### Effect of share of Ag replaced by Ni on the density of states near the Fermi level of AlAg (R-3m)

At what share of Ag replaced by Ni does the density of states near the Fermi level of AlAg (R-3m) come to 0.45 states/eV per atom, within 0.01 states/eV per atom? Calculations with PBE in SIESTA answer this. Results are available solely for 0, 25, 50, 75 and 100 %.

Initially, at 0 %, the value is 0.36 states/eV per atom. Since the result at the extreme setting was already too low, the search continues on the one remaining side with 50 %, which gives 0.40 states/eV per atom. Continuing in the same direction to 75 % gives 0.44 states/eV per atom. The result matches the target of 0.45 states/eV per atom within the tolerance, so the search ends after three runs.

The following table lists all runs in chronological order.

| share replaced (%) | DOS within 0.4 eV of the Fermi level (states/eV per atom) |
|---|---|
| 0 | 0.36 |
| 50 | 0.40 |
| 75 | 0.44 |